The question is at which strain along [11-20] under uniaxial stress the volume per atom of MgZn3TeS3 (P3m1) reaches 21.99 Å³. A tolerance of 0.02 Å³ is allowed. Calculations with PBEsol in the unnamed plane-wave code answer it. Only the following settings can be computed: -1.5, 0, +1.5 and +3 %.

We start at 0 %. The result is 22.12 Å³. The value so far is too high. We know that stretching a crystal usually gives it more volume. The next setting is therefore -1.5 %. It gives 21.98 Å³.

This is close enough. The search is complete after two runs. For exactly 21.99 Å³, interpolation gives a setting of about -1.39 %.